In this part we want to find which of 9 crystals of space group R-3m that contain nitrogen has a minimum direct gap of 2.42 eV, within 0.10 eV. The minimum direct gap is calculated for one candidate at a time with optB88-vdW in CP2K 2026.2. Here are the mean nearest-neighbour distances of all the candidates, as found in earlier calculations.

| candidate | mean nearest-neighbour distance (Å) |
|---|---|
| LuGaN2 | 2.249 |
| SrCN2 | 1.593 |
| CaCN2 | 1.547 |
| CdCN2 | 1.526 |
| ZrIN | 2.472 |
| GaAlN2 | 2.072 |
| Li4NCl | 2.077 |
| HfGeN2 | 2.285 |
| MgCN2 | 1.484 |

Among crystals of space group R-3m that contain nitrogen, earlier results show that a smaller minimum direct gap is mostly found where the mean nearest-neighbour distance is larger. This guided our choice.

1. For ZrIN, our first candidate, we get a minimum direct gap of 1.83 eV.
2. Since this is too low, the next candidate should have a smaller mean nearest-neighbour distance. We chose HfGeN2 (2.285 Å) and got 1.41 eV.
3. The result for HfGeN2 is further from the target than before, which the rule of thumb did not predict. The mean nearest-neighbour distance is only part of the story, and the search goes on. Since the result is below the target, we pick GaAlN2, with a smaller mean nearest-neighbour distance of 2.072 Å. Result: 2.47 eV.

This matches 2.42 eV within the tolerance, so the search is over.